Of 14 crystals of space group C2/m, one was sought with a volume per atom of 17.1 Å³, within 0.2 Å³. The volume per atom was calculated candidate by candidate, using Tersoff in LAMMPS 22 Jul 2025.

The table gives the known mean atomic mass of every candidate.

| candidate | mean atomic mass (u) |
|---|---|
| Si4Ge | 36.99 |
| Si3Ge | 39.22 |
| SiGe4 | 63.72 |
| Si2C | 22.73 |
| Si7C | 26.08 |
| Si2Ge | 42.93 |
| SiGe | 50.36 |
| Ge | 72.63 |
| Si | 28.09 |
| Si5Ge | 35.51 |
| SiGe2 | 57.78 |
| SiGe3 | 61.49 |
| SiGe7 | 67.06 |
| Si3Ge2 | 45.90 |

The next candidate was chosen using earlier results for crystals of space group C2/m, in which a higher mean atomic mass mostly came with a larger volume per atom.

Started with Si3Ge2, which gave 21.0 Å³. Result too high. Moved to a lower mean atomic mass with Si2C (22.73 u): 12.8 Å³. Fitting a straight line to the last two results pointed to a mean atomic mass of about 34.88 u. Next was Si5Ge, with 35.51 u, the nearest available. Result: 20.4 Å³. A straight line through the last two results put the target at a mean atomic mass of about 29.96 u. Of those left, Si came nearest (28.09 u) and gave 21.1 Å³. Contrary to the guide, Si gave a result further from the target, which showed that the mean atomic mass was not all that counted. Search continued. Since the value was too high, the next candidate needed a lower mean atomic mass. Si7C, at 26.08 u, was run and gave 17.1 Å³. With 17.1 Å³, Si7C was close enough to 17.1 Å³. The search ended after five runs.